Sought is the pressure at which FeNi3Si2 (P-3m1) has a mean nearest-neighbour distance of 2.3078 Å, within 0.0020 Å. Calculations with MACE-MPA-0 in MACE are used. The settings available for runs are limited to 0, 3, 6 and 12 GPa.

At 0 GPa, a value of 2.3413 Å is obtained. It is known that pressure usually brings the atoms closer together. With the current value too high, 6 GPa was therefore chosen next, and 2.3221 Å was obtained.

From a straight line through the last two results, the target is expected at about 10.5 GPa. The run at 12 GPa, the nearest possible, gives 2.3067 Å. This result lies within the tolerance of the target value, so no further runs were made.

The runs are summarised in the following table, in order of execution.

```
pressure (GPa),mean nearest-neighbour distance (Å)
0,2.3413
6,2.3221
12,2.3067
```